Our aim is a mean nearest-neighbour distance of 2.67 Å for Ta3Nb3Sn2 (Pmm2), within 0.01 Å, by choosing the share of Nb replaced by Zr. We find the right setting through PBEsol calculations done with VASP. The settings open to us are limited to 0, 33.3, 66.7 and 100 %, so only these can be considered.

A first run at 33.3 % gives a value of 2.69 Å. The result exceeds the target, and we do not yet know which way to go. So we try 66.7 %, where the value is 2.71 Å. That step moved us away from the target. The next run is therefore at 0 %, on the other side, and gives 2.67 Å. With this, the target of 2.67 Å is met within the tolerance, and we stop.

To close, the runs are set out below in the sequence in which they were done.

```
share replaced (%)  mean nearest-neighbour distance (Å)
33.3                                               2.69
66.7                                               2.71
0                                                  2.67
```